The task: find the biaxial strain in the (001) plane at which AuCl3 (P2_1/c) has a band gap of 3.57 eV, give or take 0.01 eV. Each trial is an evGW0@r2SCAN calculation run in VASP 6.6.1. All crystal structures were first relaxed with r2SCAN+D3(BJ), and the calculations were then done on those structures. The available settings are limited to 0, +0.75, +1.5 and +2.25 %.

We start at 0 %. The result is 3.53 eV. We began at one end of the range and got a value below the target. The search can only continue in one direction now. Trying +1.5 % gives 3.57 eV. We are within the tolerance now, and the search stops.